For ZrHfO4 (P-4m2), the goal is a minimum direct gap of 6.411 eV, with a tolerance of 0.020 eV. The setting to vary is the biaxial strain in the (001) plane, and each run is an HSE06@PBE calculation in GPAW. These calculations start from structures that had already been relaxed with PBEsol. The available runs cover -1.6, -0.8, 0, +0.8 and +1.6 % and nothing in between.

The first run, at -1.6 %, gives 6.488 eV. An extreme setting was tried first, and the result was too high. The settings on the far side of it do not exist, so the search turns to -0.8 %. This run gives 6.466 eV. The direction was right, but the step was too short. A run at 0 %, further along, yields 6.405 eV. The value meets the target of 6.411 eV within the tolerance. The search is complete after three runs. To hit 6.411 eV exactly, interpolation between the runs suggests a setting of about -0.079 %.

For reference, the runs appear below in the sequence in which they were made.

| strain (%) | minimum direct gap (eV) |
|---|---|
| -1.6 | 6.488 |
| -0.8 | 6.466 |
| 0 | 6.405 |